Calculations with PBEsol in VASP were made, one candidate at a time, to find which of 14 crystals that contain gallium reached a volume per atom of 12.224 Å³, within 0.600 Å³. For all candidates, the mean atomic mass had already been established. It is listed below.

```
candidate    structure  mean atomic mass (u)
Al3Ga2In3N8         Cm                    42
AlGaIn3As4P         Cm                    77
AlGaO3            P2_1                    29
Rb2GaAuCl6       Fm-3m                    65
Sr6GaN5       P6_3/mcm                    55
Y2Ga8Co         P4/mmm                    72
Al2GaInN4         Amm2                    37
ScAl2GaN4         R-3m                    28
Ga3BiSbP            Cm                    95
Ga4SbN3           Amm2                    55
ScGa2In3N6          C2                    51
ScAl6GaN8           Pm                    24
GaIn3AsP3          R3m                    73
GaTl5Bi6        I4/mmm                   195
```

Earlier results for crystals that contain gallium showed that those with a higher mean atomic mass mostly had a larger volume per atom, and this guided the choice of candidates.

The search began with Rb2GaAuCl6, which gave 25.366 Å³. To bring the value down, the search moved to a lower mean atomic mass: ScAl6GaN8, with 24 u, gave 11.017 Å³. A straight line through the last two results placed the target at a mean atomic mass of about 27 u. Of the remaining candidates, ScAl2GaN4 came nearest, with 28 u, and gave 9.313 Å³. With ScAl2GaN4, the value moved further from the target, against expectation. This indicated that other factors besides the mean atomic mass played a part, and the search continued. As the result lay below the target, Al3Ga2In3N8 was taken next for its higher mean atomic mass of 42 u, and it gave 12.483 Å³. This was the crystal that had been sought, and the search ended there.